### Finding the biaxial strain in the (0001) plane that gives WN (WC type) a target Fermi velocity

At which biaxial strain in the (0001) plane does the Fermi velocity of WN (WC type) reach 7.440 ×10⁵ m/s, within 0.010 ×10⁵ m/s? Answered by PBEsol calculations in VASP. Settings other than -2.25, -1.5, -0.75 and 0 % cannot be run.

At 0 % the result is 7.239 ×10⁵ m/s. Value too low at the extreme setting of the first run. That leaves settings on one side only. Next: -1.5 %, giving 7.369 ×10⁵ m/s. By a linear estimate the target lies at about -2.32 %. Next run at -2.25 %, the nearest setting: 7.438 ×10⁵ m/s. The target of 7.440 ×10⁵ m/s is met within tolerance, so the search stops here.